### Finding the biaxial strain in the (0001) plane that gives NbMoN2 (P6_3/mmc) a chosen strain normal to the plane

The task is to find the biaxial strain in the (0001) plane at which NbMoN2 (P6_3/mmc) has a strain normal to the plane of 1.2 %. A result within 0.2 % counts. We use PBE in VASP. Keep in mind that we cannot pick any setting we like. Runs exist for -3, -1.5, +1.5 and +3 % and nothing else.

We begin with a run at +1.5 %. It returns -0.7 %.

Physics tells us that a crystal that is stretched in a plane usually gets thinner across it. The value is too low, so we step to -1.5 %. The result is 0.7 %.

From a straight line through the last two results, we expect the target near -2.6 %. The nearest setting on offer is -3 %. There we get 1.5 %.

No setting reaches the target. The target of 1.2 % lies between the results for -3 % and -1.5 %, which are neighbours, but neither is within the tolerance. The closest is -3 %, with 1.5 %. A straight line between the two results reaches the target at about -2.4 %.